Finding the biaxial strain in the (001) plane at which AlSb (zinc blende) reaches a target minimum direct gap

At which biaxial strain in the (001) plane does the minimum direct gap of AlSb (zinc blende) come to 1.50 eV, within 0.01 eV? This was determined from PBEsol calculations in the unnamed code. Within this study, runs can be made at -0.8, 0, +0.8 and +1.6 % and at no other setting.

We started at 0 %, which gives 1.47 eV.

A second run at +1.6 %, made because the first value was too low and the direction not yet known, yields 1.25 eV.

The last step went the wrong way, so the next run was made on the other side, at -0.8 %. It gives 1.51 eV.

This lies within the tolerance, and the search for 1.50 eV ended after three runs.

Between the runs, interpolation places 1.50 eV at about -0.600 %.